## Finding the biaxial strain in the (001) plane at which W3MoO12 (P4) reaches a target band gap

Target: a band gap of 2.35 eV ± 0.03 eV for W3MoO12 (P4). Runs with HSE06@PBE in GPAW 26.7.0 vary the biaxial strain in the (001) plane until the target is met. These calculations use structures relaxed earlier with PBE. Runs are possible only at -3, -2, -1 and 0 %.

A run at 0 % opens the search with 2.05 eV. The opening run takes an extreme setting. Its value comes out too low, so only the settings on one side stay in play. Next is -2 %, which gives 2.57 eV. The linear estimate from the last two runs is about -1.2 %. We run at -1 %, the closest available setting, and get 2.35 eV. The value falls within the tolerance. No further run is needed.

The table below lists all runs in the order in which they were made.

```
strain (%)  band gap (eV)
0                    2.05
-2                   2.57
-1                   2.35
```